Which of 9 films with (11-20) faces that contain germanium has an electron affinity of 3.80 eV, within 0.06 eV? You calculate the electron affinity for one candidate at a time with PBEsol in VASP. We start from known values. The next table gives the mean nearest-neighbour distance of each candidate from earlier work.

```
candidate         crystal structure                     film  mean nearest-neighbour distance (Å)
GeSb2Se4(11-20)                R-3m                    7.6 Å                                2.512
SnGeSiC(11-20)                  R3m                    7.4 Å                                2.048
InAgGe2O6(11-20)                R-3                    7.8 Å                                1.874
Mg4SiGe(11-20)                 R-3m                   11.2 Å                                2.708
TaGe2Sb(11-20)                  R3m                    3.7 Å                                2.506
SrGeTeO6(11-20)                P312                    7.6 Å                                1.916
Si2GeSnC2(11-20)               P3m1                    7.0 Å                                1.974
Ge3Pb2Te5(11-20)                  –  10 Å, Pb at the surface                                2.847
GeSn2Pb(11-20)                 P3m1                    4.5 Å                                2.704
```

For films with (11-20) faces that contain germanium, previous calculations show that mean nearest-neighbour distance and electron affinity mostly move in opposite directions. A larger mean nearest-neighbour distance thus points to a smaller electron affinity, and we choose accordingly.

The first candidate is SnGeSiC(11-20), and its electron affinity comes out as 4.42 eV.

That is too high, so the next candidate has a larger mean nearest-neighbour distance: TaGe2Sb(11-20), with 2.506 Å. It gives 4.41 eV.

To bring the value down, you take Ge3Pb2Te5(11-20), with a larger mean nearest-neighbour distance (2.847 Å), and obtain 3.82 eV.

The value is close enough to 3.80 eV, so this crystal is the answer.